Tuning the minimum direct gap of PbTiO3 (P4mm) by pressure

Which pressure gives PbTiO3 (P4mm) a minimum direct gap of 1.892 eV within 0.030 eV? Calculations with PBEsol in VASP answer this. Runs are restricted to 0, 2.5, 5 and 7.5 GPa, with no intermediate settings possible.

The search begins at 5 GPa, with a result of 1.747 eV. The value is below the target. To see the direction of change, the next run is at 7.5 GPa, which gives 1.660 eV. The last two runs, joined by a straight line, point to about 0.8 GPa. At 0 GPa, the nearest setting available, the result is 2.183 eV. The target sits between the results for 0 GPa and 5 GPa. The intermediate setting 2.5 GPa gives 1.879 eV. The tolerance is met, and the search concludes. Between the runs, interpolation gives about 2.39 GPa for exactly 1.892 eV.

Below is a list of all runs, from first to last.

```
pressure (GPa)	minimum direct gap (eV)
5	1.747
7.5	1.660
0	2.183
2.5	1.879
```